# Search over strain along [1-100] under uniaxial stress for a given density of Ru (hcp)

The aim of this series of runs is to find the strain along [1-100] under uniaxial stress at which the density of Ru (hcp) reaches 12.08 g/cm³, within 0.01 g/cm³. Each run is an optB88-vdW calculation in VASP. The settings available for runs are 0, +1.2, +2.4 and +3.6 %, and each run uses exactly one of them.

At +3.6 %, the starting point, the calculation yields 11.92 g/cm³. The result up to here was too low. Given that stretching a crystal usually lowers its density, the appropriate next setting was +1.2 %, and it gave 12.08 g/cm³. This is within the tolerance of the target, so the search ended here after two runs.